Search over biaxial strain in the (10-10) plane for a target mean nearest-neighbour distance in GaInP2 (R3m)

Calculations with PET-OMat-S+D3(BJ) in UPET 0.3.1 serve to locate the biaxial strain in the (10-10) plane at which GaInP2 (R3m) reaches a mean nearest-neighbour distance of 2.3779 Å, within 0.0020 Å. Only the settings -3.6, -2.4, -1.2 and 0 % were available for the runs.

The first run, at 0 %, gives 2.4056 Å. It is known that stretching a crystal usually moves its atoms apart. With the current value too high, this points to -1.2 %, and the result there is 2.3911 Å. The last two runs, joined by a straight line, point to about -2.3 %. The run is made at -2.4 %, the nearest available setting, with a result of 2.3770 Å. That result lies close enough to 2.3779 Å, so no further run is needed.